**Adjusting share of Ti replaced by Nb to set the density of Ti3Al5Co4 (Pm)**

This search determines the share of Ti replaced by Nb that brings the density of Ti3Al5Co4 (Pm) to 5.74 g/cm³, within 0.06 g/cm³. Calculations use r2SCAN and are performed in the unnamed code. Runs are available only at the following settings: 0, 33.3, 66.7 and 100 %.

The first run is made at 0 % and gives 5.34 g/cm³. First run: boundary setting, value too low. Consequently only one direction is open. The next run, with 33.3 %, returns 5.72 g/cm³. This is within the tolerance, and the search ends.